## Locating a given elastic constant C33 among crystals of space group P3m1

Out of 13 crystals of space group P3m1, the search looks for one with an elastic constant C33 of 184.5 GPa ± 10.0 GPa. Each candidate is calculated in turn with PET-OMAD-S in UPET. Each candidate's mean nearest-neighbour distance has already been calculated. The values are given in the table below.

```json
[
  {"candidate": "Zn2CdTe3", "mean nearest-neighbour distance (Å)": 2.659},
  {"candidate": "MgCdTe2", "mean nearest-neighbour distance (Å)": 2.795},
  {"candidate": "TaNb4CN4", "mean nearest-neighbour distance (Å)": 2.208},
  {"candidate": "AlGa2As3", "mean nearest-neighbour distance (Å)": 2.453},
  {"candidate": "CsAu3IN", "mean nearest-neighbour distance (Å)": 2.406},
  {"candidate": "TaNb2WC2", "mean nearest-neighbour distance (Å)": 2.157},
  {"candidate": "AlInBi2", "mean nearest-neighbour distance (Å)": 2.796},
  {"candidate": "InAg4Au2Sn", "mean nearest-neighbour distance (Å)": 2.869},
  {"candidate": "Hg2TeS", "mean nearest-neighbour distance (Å)": 2.612},
  {"candidate": "HfTa2SiC4", "mean nearest-neighbour distance (Å)": 2.005},
  {"candidate": "Al2InBSb4", "mean nearest-neighbour distance (Å)": 2.539},
  {"candidate": "In2BP3", "mean nearest-neighbour distance (Å)": 2.258},
  {"candidate": "AlGaIn2P4", "mean nearest-neighbour distance (Å)": 2.410}
]
```

The search draws on a tendency seen in earlier results for crystals of space group P3m1, where those with a larger mean nearest-neighbour distance mostly have a lower elastic constant C33.

For HfTa2SiC4, the first crystal calculated, the elastic constant C33 is 268.8 GPa. As the result exceeds the target, the next candidate should have a larger mean nearest-neighbour distance. TaNb2WC2, with 2.157 Å, yields 391.7 GPa. Contrary to the tendency assumed, TaNb2WC2 gives a result further from the target. Other factors besides the mean nearest-neighbour distance evidently play a part. To bring the result down, a crystal with a larger mean nearest-neighbour distance is chosen, namely AlGa2As3 at 2.453 Å, and it yields 130.1 GPa. On a straight line through the last two points, the target corresponds to a mean nearest-neighbour distance of approximately 2.391 Å. The nearest remaining crystal, CsAu3IN (2.406 Å), gives 10.7 GPa. The result for CsAu3IN moved away from the target, contrary to the rule of thumb. The mean nearest-neighbour distance therefore does not determine the outcome alone. Since the result is below target, TaNb4CN4 is chosen for its smaller mean nearest-neighbour distance of 2.208 Å. It gives 672.3 GPa. The value is above the target. Next comes a crystal with a larger mean nearest-neighbour distance: In2BP3, at 2.258 Å. Its result is 187.3 GPa. As the result falls within the tolerance, this crystal is the one the search was for.